In this exercise we look for the shear strain between [100] and [010] at which BaSrTi2O6 (Cm) has an effective electron mass of 0.783 mₑ, within 0.007 mₑ. The calculations are done with optB86b-vdW in VASP 6.6.1. Before these calculations, the structures were relaxed with r2SCAN, a different method. In this exercise the calculations can be carried out only at the settings 0, +1.5, +3 and +4.5 %, so the answer must be chosen from among these values.

The first run, at +1.5 %, gives 0.670 mₑ. Because the value is too low and one point fixes no direction, we take a second point at +4.5 %, where we find 0.645 mₑ. That moved away from the target, so the next run is at 0 %, on the opposite side, and yields 0.780 mₑ. This meets the target: at 0 % the value is 0.780 mₑ, after three runs in all.